Question: at which thickness of a film with (100) faces does the mean nearest-neighbour distance of Mg2AlAgS4 (I-42m) reach 2.3062 Å, within 0.0020 Å? We answer this with r2SCAN+rVV10 calculations in the unnamed plane-wave code. The list of possible settings is fixed: 5.7, 8.5, 11.3 and 14.2 Å. Runs at other settings are not possible.

We start at 11.3 Å. The result is 2.2990 Å. The value is below the target. To find the direction, a second run is made at 8.5 Å. The result is 2.2904 Å. Wrong direction. A run at 14.2 Å, on the other side, gives 2.3068 Å. This matches 2.3062 Å within the tolerance. No further runs are needed.